### Which of the crystals that contain indium has the required longitudinal speed of sound

Our task is to find, among 11 crystals that contain indium, a crystal whose longitudinal speed of sound equals 4.37 km/s within 0.20 km/s. Calculations with PET-MAD-S 1.6+D3(BJ) in UPET 0.3.1 are carried out for one candidate at a time. The table below gives the mean atomic mass of every candidate, which is known beforehand.

| candidate | structure | mean atomic mass (u) |
|---|---|---|
| AlGaIn2P4 | Pmm2 | 56.28 |
| Ga6In6Sb9AsP2 | P1 | 97.50 |
| Al2In2SbP3 | Amm2 | 62.29 |
| ScInN2 | R3m | 46.95 |
| Al4GaInN6 | P1 | 31.38 |
| Al2GaIn2Sb5 | Imm2 | 96.21 |
| Al2InBi3 | I-4m2 | 132.62 |
| Sc3AlIn2N6 | Cm | 39.63 |
| In3SbAsP | P3m1 | 95.35 |
| In10SbAsP8 | Pm | 79.63 |
| Ga3In2N5 | I-4m2 | 50.88 |

The choice is guided by a tendency seen in earlier results for crystals that contain indium: a higher mean atomic mass mostly goes with a lower longitudinal speed of sound.

The search starts at Ga3In2N5, whose calculated longitudinal speed of sound is 6.52 km/s. The value lies above the target, which points to a crystal with a higher mean atomic mass. For In3SbAsP, with 95.35 u, the result is 4.00 km/s. Since the value is too low, the next candidate should have a lower mean atomic mass. We choose In10SbAsP8 (79.63 u), which gives 4.47 km/s. The target is met by In10SbAsP8, at 4.47 km/s. In all, three runs were needed.